Out of 12 crystals of space group P3m1, we look for a crystal whose minimum direct gap comes to 1.50 eV, allowing 0.10 eV. Its minimum direct gap is computed candidate by candidate with RPBE in SIESTA. It should be kept in mind that the geometries come from a prior relaxation with PBE. For each candidate, the mean atomic mass is known in advance, as shown in the following table.

```
candidate    mean atomic mass (u)
AlB2P3                       23.6
Al2Ga4As3P3                  54.2
AlGa5In2N8                   44.8
Mg2Cd2HgSe5                  86.9
Al3Ga2BN6                    26.3
Y2Al3BN6                     29.5
Be2Cd2HgSe5                  83.8
Ga3In3B2N8                   43.0
Zn2Cd2HgSe5                  95.1
Si5GeC6                      23.8
Mg2Cd2TeSe3                  79.7
Al3InN4                      31.5
```

In earlier results for crystals of space group P3m1, a higher mean atomic mass has mostly been accompanied by a smaller minimum direct gap. We use this trend to decide which of the candidates to examine.

We start with Be2Cd2HgSe5, for which the calculation gives 0.29 eV.

Since the value lies below the target, we turn to a crystal with a lower mean atomic mass, namely Al2Ga4As3P3 with 54.2 u, and obtain 0.98 eV.

From the last two points, a straight line reaches the target at a mean atomic mass of about 31.9 u. We therefore calculate Al3InN4, whose mean atomic mass of 31.5 u is closest, and obtain 1.50 eV.

This is within the tolerance around the target of 1.50 eV, so the crystal sought has been found.